Here we're looking for the shear strain between [001] and [100] that gives In2Cu (I4/mcm) a mean nearest-neighbour distance of 2.774 Å, within 0.001 Å. The calculations are done with HSE06 in the unnamed plane-wave code. The runs are limited to 0, +1.5, +3 and +4.5 %, with nothing in between.

The first run, at +4.5 %, gives 2.757 Å.

Here the first run already used the outermost setting and landed too low. With only one side left to try, we take +1.5 %, and the result is 2.774 Å. At +1.5 % the result is 2.774 Å, within range of 2.774 Å. We're done after two runs.